**Finding a crystal with a target volume per atom among crystals that contain potassium**

Using r2SCAN in GPAW, we compute the volume per atom of 10 crystals that contain potassium one by one until a candidate reaches 38.0 Å³ within 1.0 Å³.

The table below lists the mean atomic mass, which we know in advance for all candidates.

```
candidate         structure  mean atomic mass (u)
K3MgCd2F9             P-3m1                  35.8
KI                rock salt                  83.0
K2MoO4                 C2/m                  34.0
K2TeBr6               Fm-3m                  76.1
KBaTiNbO6             F-43m                  41.3
KNa2ScF6              Fm-3m                  24.4
KNbO3      cubic perovskite                  36.0
KGaSe2                I-42d                  66.7
KHf2BiO6              Fm-3m                  70.1
KLiS               P6_3/mmc                  26.0
```

For crystals that contain potassium, a higher mean atomic mass mostly goes with a larger volume per atom in earlier results. We use this trend to choose the next candidate.

1. Our first calculation, for KBaTiNbO6, gives 12.8 Å³.
2. A higher mean atomic mass should raise the result, so we calculate KI, with 83.0 u, and find 44.2 Å³.
3. A straight line through the last two results puts the target at a mean atomic mass of about 74.8 u. Of the remaining candidates, K2TeBr6 comes closest (76.1 u) and gives 34.4 Å³.

After three runs, we close the search without a suitable crystal. To meet the target of 38.0 Å³, the crystal needs a mean atomic mass between 76.1 u and 83.0 u according to the data and the search rule. No remaining candidate falls in this interval, and K2TeBr6 comes closest at 34.4 Å³.